We look for the share of Cd replaced by Hg that gives ZnCd2Te3 (Cc) a band gap of 0.59 eV, within 0.05 eV. Each run is a PBE+D3 calculation in CP2K 2026.2. The crystal structures were relaxed beforehand with a different method, PBEsol. Runs were possible at a fixed set of settings only. These were 0, 25, 50 and 100 %.

At 100 %, the calculation gives 0.00 eV. With 50 %, the value is 0.38 eV. This setting comes next because the first run, at one end of the range, gave a value that was too low. Only one side was left to try. A linear estimate puts the target at roughly 22 %. We try 25 %, the nearest setting, and get 0.60 eV. That is within the tolerance, and the search ends.